Goal: find which of 13 crystals that contain manganese has a Debye temperature of 668.8 K, within 10.0 K. Candidates are calculated one at a time with PBEsol in VASP 6.6.1.

Earlier calculations have already provided the volume per atom of every candidate:

| candidate | volume per atom (Å³) |
|---|---|
| MnFeNiPd (P4mm) | 12.480 |
| La2MnCdO6 (R-3) | 12.736 |
| Mn2FeNi (P4/mmm) | 11.232 |
| MnO2 (Fd-3m) | 10.749 |
| MnN (rock salt) | 8.260 |
| NbMnO4 (Cmmm) | 11.099 |
| SrMnWO6 (P312) | 13.216 |
| MnS (rock salt) | 15.161 |
| MnFeNiPt (P4mm) | 12.561 |
| MnAl2 (P4/mmm) | 15.587 |
| MnFe2Co (P3m1) | 9.914 |
| Mn3GaN (Pm-3m) | 10.379 |
| Mn3InC (Pm-3m) | 11.502 |

Earlier results show that for crystals that contain manganese the volume per atom and the Debye temperature mostly move in opposite directions: a larger volume per atom, a lower Debye temperature. The choice follows this rule.

The first candidate is SrMnWO6, with a Debye temperature of 393.9 K.

Too low. We move to a smaller volume per atom and take MnN (8.260 Å³), which gives 781.5 K.

The last two results, joined by a straight line, point to a volume per atom near 9.701 Å³. Among those left, MnFe2Co at 9.914 Å³ is closest, and it gives 668.7 K.

The target of 668.8 K is met, and the search ends with this crystal.